**Searching crystals that contain cadmium for a wanted effective electron mass**

Using PBE+D4 in VASP, we calculate the effective electron mass of 12 crystals that contain cadmium one at a time until one comes to 0.27 mₑ, within 0.01 mₑ. Before these calculations, the structures were relaxed with a different method, PBE. Before starting, we gather the band gaps of the candidates from earlier calculations, as shown in the table below.

| candidate | structure | band gap (eV) |
|---|---|---|
| MgZn2Cd3S6 | P3m1 | 1.4 |
| Zn4CdO5 | Cm | 0.3 |
| MgZnCd2O4 | Pm | 0.5 |
| Zn2CdHgS4 | P3m1 | 0.7 |
| Mg2Zn2CdO5 | Cm | 1.1 |
| CaZnCd2O4 | Pm | 0.7 |
| Cd8Te6SeS | Pmm2 | 0.5 |
| MgCdSeS | P3m1 | 1.2 |
| Mg3ZnCdO5 | Cm | 1.6 |
| Mg4CdO5 | Cm | 1.9 |
| Cd4B3SbO10 | Cm | 1.8 |
| MgZn3CdO5 | Cm | 0.7 |

Within crystals that contain cadmium, earlier results show the band gaps and effective electron masses mostly rising together, with a larger band gap usually meaning a larger effective electron mass. This is what guides our choice.

The first candidate is MgZnCd2O4, and its effective electron mass comes out as 0.14 mₑ. Too low, so we move to a larger band gap and try Zn2CdHgS4 (0.7 eV). Its result is 0.10 mₑ. Zn2CdHgS4 takes us further from the target, which the rule of thumb does not predict. The band gap alone does not decide the outcome, so the search goes on. To bring the result up, we choose Mg2Zn2CdO5, whose band gap is larger at 1.1 eV. The calculation gives 0.22 mₑ. From the last two results, a straight line reaches the target at a band gap of about 1.3 eV. We take MgZn2Cd3S6 (1.4 eV), the nearest remaining candidate, and get 0.16 mₑ. For MgZn2Cd3S6 the result moved the wrong way, against the rule of thumb, which shows that the band gap does not settle everything. The search continues. To bring the result up, we choose Mg3ZnCdO5, whose band gap is larger at 1.6 eV. The calculation gives 0.27 mₑ. With 0.27 mₑ, Mg3ZnCdO5 meets the target of 0.27 mₑ, and the search ends after five runs.